Ga2In4As3P3 (Cm): adjusting the biaxial strain in the (001) plane to reach a given minimum direct gap

We want to know the biaxial strain in the (001) plane for which the minimum direct gap of Ga2In4As3P3 (Cm) comes to 0.249 eV within 0.001 eV. Calculations with PBEsol, carried out in Quantum ESPRESSO 7.5, will tell us. For this task, the runs have been set up at -1.5, -1, -0.5 and 0 % and at no other settings.

A first run at 0 % gives a value of 0.167 eV. Run one took an extreme setting and fell short. Settings on one side are all that is left. Trying -0.5 % gives 0.237 eV. That moved us towards the target without reaching it, so the next run is further on, at -1 %. It gives 0.249 eV. The result is within the accepted tolerance, so we can stop.